**Finding a wanted volume per atom among crystals that contain tellurium**

Among 9 crystals that contain tellurium, you look for a volume per atom of 30.57 Å³, with a tolerance of 0.30 Å³. The calculations run one by one in MACE with MACE-MPA-0. The mean atomic mass is known for all candidates and appears in the following table.

```
candidate           mean atomic mass (u)
SnBi2Te2S2 (I-4m2)                 122.3
Eu2TeS (P4/mmm)                    115.9
Zn2Hg3Te3Se2 (R3m)                 127.3
As2Te2O (P4/nmm)                    84.2
GdTlTeSe (R3m)                     142.1
ZnHgTeS (P3m1)                     106.4
Sn3TeSeS (Cm)                       99.1
KHgTe (C2/m)                       122.4
KLuTe2 (R-3m)                      117.3
```

We pick candidates with a simple rule that holds for crystals that contain tellurium: a higher mean atomic mass usually comes with a larger volume per atom.

First you compute As2Te2O and get 22.84 Å³.

The result lies below the target. You move to a higher mean atomic mass and pick KLuTe2 (117.3 u), which yields 34.94 Å³.

From a linear estimate, the target sits at a mean atomic mass of about 105.3 u. ZnHgTeS, with 106.4 u, is the nearest candidate left and gives 28.38 Å³.

A linear estimate from the last two results points to a mean atomic mass near 110.0 u. The closest remaining candidate is Eu2TeS (115.9 u), which yields 30.50 Å³.

The value is close enough to 30.57 Å³, so this crystal is the answer.